The aim is to find the strain along [111] under uniaxial stress that brings the density of Zn2CuAu (Heusler) to 10.99 g/cm³, within 0.01 g/cm³. This is done by a sequence of calculations with PBE in VASP 6.6.1. The settings open to calculation are restricted to -2, -1, 0, +1 and +2 %.

A value of 11.02 g/cm³ results from the first run, at 0 %. Because the current result is too high and stretching a crystal usually lowers its density, the search proceeds to +2 %. The value found there is 10.96 g/cm³.

If the last two runs are joined by a straight line, the target is reached at about +1.0 %. The nearest setting that can be used is +1 %, where the value is 10.99 g/cm³. Since this falls within the tolerance, the search is complete, three runs having been made.